The share of Ge replaced by Si is sought at which the longitudinal speed of sound of BaAlGeH (P3m1) reaches 5.000 km/s, within 0.030 km/s. This is answered by calculations with PET-OMAD-S in UPET. No settings other than 0, 33.3, 66.7 and 100 % can be used for the runs.

First, 33.3 % is tried. It gives 4.614 km/s.

The value is too low. Which way to go cannot be told from one run. A second run at 100 % gives 4.987 km/s.

This is within the tolerance, and the search ends.